# Finding the right volume per atom for a chosen pressure in Ti (fcc)

At which volume per atom does the pressure of Ti (fcc) reach -8.3 GPa, to within 0.5 GPa? Calculations with RPBE in VASP 6.6.1 can answer that. The search is confined to 15.807, 17.244, 17.963, 18.681, 19.401 and 20.118 Å³, as these are the only settings at which runs can be made.

To begin with, a calculation at 19.401 Å³ yields -6.9 GPa.

It is well established that a smaller volume means a higher pressure. Given that the current value is too high, 20.118 Å³ is the natural next choice, and it yields -9.4 GPa.

Here the search comes up empty. Results for the neighbouring settings 19.401 Å³ and 20.118 Å³ enclose the target of -8.3 GPa, but both miss the tolerance. Closest is 20.118 Å³, at -9.4 GPa, and a straight line between the two results meets the target near 19.80 Å³.